### Choosing the strain along [110] under uniaxial stress for a target Fermi velocity in Si2GeC (P-4m2)

We want to know at what strain along [110] under uniaxial stress the Fermi velocity of Si2GeC (P-4m2) comes to 4.83 ×10⁵ m/s, give or take 0.02 ×10⁵ m/s. To find out, we run PBE in CP2K. Calculations are limited to this set: -1.6, -0.8, 0, +0.8 and +1.6 %.

The first setting is 0 %, which gives 4.92 ×10⁵ m/s. Too high so far. To see which way the value moves, we try −1.6 % and get 5.08 ×10⁵ m/s. Drawing a straight line through the last two results, the target lies near +0.90 %. The nearest available setting, +0.8 %, gives 4.83 ×10⁵ m/s. That is close enough to 4.83 ×10⁵ m/s, and the search ends after three runs.